We want to find the strain along [010] under uniaxial stress that brings the volume per atom of InBiSb2Te6 (Cm) to 31.78 Å³, give or take 0.01 Å³, using PBE+D3(BJ) in VASP 6.6.1. Runs can be done at -1, 0, +1 and +2 %, but not at any setting in between or beyond.

Our starting point is 0 %, which gives 31.69 Å³.

The current result is too low. Given that stretching a crystal usually gives it more volume, the setting +2 % is the sensible next step, and it yields 31.87 Å³.

From a straight line through the two latest results, the target should be reached at about +1.0 %. Running at +1 %, the nearest option, gives 31.78 Å³.

This lies within the tolerance, and we stop here after three runs.